### Candidate search for a given density of states near the Fermi level among crystals that contain tungsten

Target: a density of states near the Fermi level of 0.37 states/eV per atom, within 0.02 states/eV per atom, among 11 crystals that contain tungsten. Candidates are calculated one at a time with PBE in ABINIT. Structures: relaxed with PBEsol prior to these calculations. Candidates and their known mean atomic mass:

| candidate | structure | mean atomic mass (u) |
|---|---|---|
| TaW2 | Fmmm | 183 |
| AlWMo | I4mm | 102 |
| WN | WC type | 99 |
| HfNb2WN2 | P4mm | 96 |
| W3Mo2 | Fmmm | 149 |
| Zr2TaWSi4 | Pmmm | 82 |
| WMoN2 | P6_3/mmc | 77 |
| TiRu2W | P4/mmm | 108 |
| ZrVWC2 | R3m | 70 |
| TiWB3 | Cmcm | 53 |
| WO2 | rutile | 72 |

For crystals that contain tungsten, earlier results indicate that mean atomic masses and densities of states near the Fermi level mostly rise together. Candidates are chosen accordingly.

Starting with TiRu2W, the calculation gives 0.68 states/eV per atom.

Above target. TiWB3, whose mean atomic mass is lower at 53 u, gives 0.37 states/eV per atom.

This is the crystal that was sought. The search ends.